## The minimum direct gap of crystals of space group P3m1 and a search for a target value

We search 13 crystals of space group P3m1 for one with a minimum direct gap of 3.0 eV. A deviation of up to 0.1 eV is accepted. Each candidate is calculated in turn with HSE06 in VASP. Before the search, the mean atomic mass is known for all candidates. Here are the values.

```
candidate,mean atomic mass (u)
MgHg2Te3,134.7
GeSiC2,31.2
Al3Ga2InAs6,65.4
SrGaSiH,46.6
ZnSnPbSe3,104.7
MgBeHg2Te4,118.1
GaSiCN,31.0
InSiCN,42.2
ZnHgSeS,94.3
AlSiCN,20.3
Al5InAs6,58.3
MgCdS2,50.2
AlAgTe2,97.5
```

Within crystals of space group P3m1, crystals with a higher mean atomic mass mostly show a smaller minimum direct gap. This comes from earlier results. It guides which candidate we try.

First, ZnHgSeS is calculated. Its minimum direct gap is 1.2 eV.

The value lies below the target. So the next candidate should have a lower mean atomic mass. We take MgCdS2, whose mean atomic mass is 50.2 u. The result is 3.0 eV.

This crystal meets the target within the tolerance. No further candidates are needed.